## Finding the pressure that gives NbMo (Cmmm) a chosen lattice parameter c

Calculations with PBE, run in GPAW 26.7.0, can tell us at which pressure the lattice parameter c of NbMo (Cmmm) comes to 4.4894 Å, within a tolerance of 0.0040 Å. It helps to keep in mind that the calculations cover just 0, 4, 8 and 16 GPa, and nothing beyond these settings.

A first calculation at 0 GPa yields 4.5212 Å. It is known that pressure usually shortens the lattice parameters. Because the result obtained so far is too high, the next run uses 4 GPa, and it yields 4.4991 Å. The last step went the right way but not far enough, so the next run is at 8 GPa, further on. It gives 4.4775 Å. The target of 4.4894 Å lies between the results for 4 GPa and 8 GPa, two neighbouring settings, but neither of them comes within the tolerance. The closer of the two is 4 GPa, with 4.4991 Å. A straight line drawn between the two results would reach the target at about 5.8 GPa.